The task was to set the share of P replaced by As so that Ca2PI (R-3m) had a transverse speed of sound of 2.38 km/s, within 0.01 km/s. Calculations with PET-OMAD-S in UPET answered it. The available settings were 0, 33.3, 66.7 and 100 %. No others could be used.

A first run at 0 % came out at 2.47 km/s. The first run had used the setting at one end of the range. Its result was too high. Only settings on one side were left. The next was 66.7 %. It gave 2.30 km/s. A linear estimate put the target at about 35 %. The next run used 33.3 %, the nearest setting. Result: 2.38 km/s. The target was 2.38 km/s, and this result fell within the tolerance. The search ended.